The question here is which biaxial strain in the (110) plane gives SrLaGaO4 (I4mm) a density of 6.32 g/cm³, to within 0.01 g/cm³. Calculations with PET-OMat-S+D3(BJ), run in UPET, are used to answer it. The possible settings for a run are limited to -1.5, -0.75, 0, +0.75 and +1.5 %, so the answer has to be found among these values.

Starting at 0 %, the result is 6.38 g/cm³.
The value so far is too high. Since stretching a crystal usually lowers its density, the next run moves to +0.75 %, which gives 6.32 g/cm³.
With this the target of 6.32 g/cm³ is met within the tolerance, and the search is complete.